At which biaxial strain in the (010) plane does the mean nearest-neighbour distance of B6PN5 (Cm) reach 1.5777 Å, within 0.0020 Å? We answered this with calculations using r2SCAN in the unnamed code. Calculations are available only at -2, -1, 0, +1 and +2 %, so the answer is limited to these settings.

We started at 0 %, which gives 1.5982 Å. The value so far is too high, and since stretching a crystal usually moves its atoms apart, the next run moved to -2 %, which gave 1.5780 Å. This is within the tolerance, which ends the search after two runs.